### On the choice of biaxial strain in the (001) plane that gives GeO2 (Pbcn) a desired band gap

This section follows a search for the biaxial strain in the (001) plane that gives GeO2 (Pbcn) a band gap of 1.96 eV, within 0.02 eV, the band gap being calculated with PBEsol in FLEUR MaX-R8.1. The crystal structures used here had been relaxed beforehand with r2SCAN. It should be kept in mind that the available settings are restricted to -1.5, -0.75, 0, +0.75 and +1.5 %, and no calculation can be performed between or beyond them.

A first calculation at 0 % yields 2.07 eV. This is too high, and since a single run does not show which way to go, a second run is made at −0.75 %. It gives 2.17 eV. Taking the last two results as lying on a straight line gives an estimate of about +0.82 % for the target. The closest setting available is +0.75 %, where the calculation gives 1.97 eV. The result falls within the tolerance of the target, and the search is complete after three runs.